For Sn4Se3S5 (Cm), the biaxial strain in the (001) plane is changed until the density comes to 4.969 g/cm³, within 0.008 g/cm³. Method: PBEsol. Program: VASP. Runs are available only at -1.5, -1, -0.5 and 0 %.

First run: 0 %, giving 4.951 g/cm³.

The value is too low, and stretching a crystal usually lowers its density. So -0.5 % comes next. It gives 4.990 g/cm³. Settings -0.5 % and 0 % bracket the target of 4.969 g/cm³. Both miss the tolerance. 0 % comes closest, with 4.951 g/cm³. The target would be reached at about -0.23 % on a straight line between them.